# Search over thickness of a film with (10-10) faces for the electron affinity of HgTe (wurtzite)

The aim is the thickness of a film with (10-10) faces at which HgTe (wurtzite) has an electron affinity of 4.24 eV, within 0.04 eV. Runs with PBEsol+D3 in SIESTA 5.4.2 are used to find it. The available settings are limited to 4, 8, 12 and 16 Å.

At 12 Å, the first result is 4.06 eV. Too low, but the direction is not yet known, so the next run is at 16 Å. It gives 4.25 eV. This meets the target of 4.24 eV within the tolerance, and the search stops after two runs.